Calculations with PBE, performed in VASP, are used to determine the biaxial strain in the (0001) plane at which Si2SnC3 (P3m1) attains a volume per atom of 12.53 Å³, within 0.03 Å³. Calculations can be carried out only at the following settings: -3, -2, -1 and 0 %.

The search begins at 0 %, where the result is 12.74 Å³. At this stage the result was too high. It is known that stretching a crystal usually gives it more volume. Accordingly, the search moved to −1 %, where the calculated value was 12.52 Å³. This result lies within the tolerance, and the search ended. Interpolation between the runs places exactly 12.53 Å³ at about −0.95 %.